Our aim was to tune the strain along [0001] under uniaxial stress until the minimum direct gap of Cd2SiGeO6 (R3) came within 0.009 eV of 2.005 eV. All runs were done in VASP with LDA. We did not relax the structures in this step. They had already been relaxed with r2SCAN. The calculations could be done at 0, +0.8, +1.6 and +2.4 % only.

We started at +0.8 % and got 2.131 eV. Since this is too high and we do not yet know which way the value changes, we also ran +1.6 %, which gives 2.071 eV. A linear estimate based on the last two runs gives about +2.48 %. We ran +2.4 %, as close to that as possible, and obtained 2.004 eV. We stopped here, since this result is within the tolerance. In total the search took three runs.